At which pressure does the volume per atom of MoSeS (P-6m2) reach 17.701 Å³, within 0.050 Å³? Calculations with PBE+D3(BJ) in GPAW 26.7.0 answer this. Only the settings 0, 1, 2 and 3 GPa are available for calculation.

Starting at 3 GPa, we get 17.551 Å³. So far the result is too low, and physics points the way: pressure lowers the volume per atom. The search therefore tries 2 GPa and obtains 17.795 Å³. No setting meets the target. The neighbours 2 GPa and 3 GPa bracket 17.701 Å³, but both miss it by more than the tolerance allows. Of the two, 2 GPa comes closest with 17.795 Å³, and a straight line between them crosses the target near 2.4 GPa.